Among 12 films that contain selenium, which one has an ionisation energy of 5.97 eV to within 0.05 eV? I find out by calculating candidates one by one with PBEsol, in GPAW. The mean nearest-neighbour distance of each candidate is known from earlier calculations and is listed below.

| candidate | crystal structure | film | mean nearest-neighbour distance (Å) |
|---|---|---|---|
| Hg3Te2Se(11-20) | P3m1 | 6.8 Å | 2.699 |
| ZnHg2Te2Se(100) | Imm2 | 6.6 Å | 2.609 |
| Al6SeC3S2(10-10) | P31m | 15.5 Å | 2.026 |
| SnPbTeSe(11-20) | R3m | 8.8 Å | 2.838 |
| Pb5TeSe4(110) | C2/m | 8.2 Å | 2.837 |
| BaSeS3(100) | P2_1/m | 10.9 Å | 2.395 |
| ZnSe(110) | zinc blende | 13.9 Å | 2.410 |
| Zn3SeS2(100) | Imm2 | 3.9 Å | 2.264 |
| Ga2SeS2(010) | Cc | 13.1 Å | 2.313 |
| GaAgSeS(010) | Cc | 12.3 Å | 2.376 |
| Sc2TeSe2(100) | I-4m2 | 8.2 Å | 2.601 |
| ZnHgSeS(11-20) | P3m1 | 4.0 Å | 2.338 |

Among films that contain selenium, a larger mean nearest-neighbour distance has mostly gone with a lower ionisation energy in earlier results. I let this guide which candidate to try.

A first calculation, for Sc2TeSe2(100), gives an ionisation energy of 5.44 eV.

Too low. I therefore pick GaAgSeS(010), whose mean nearest-neighbour distance is smaller at 2.376 Å, and obtain 5.75 eV.

On a straight line through the last two results the target lies at a mean nearest-neighbour distance of about 2.216 Å, so I go to Zn3SeS2(100), which comes nearest among the rest at 2.264 Å. It yields 5.98 eV.

This crystal fits 5.97 eV, and it ends the search after three runs.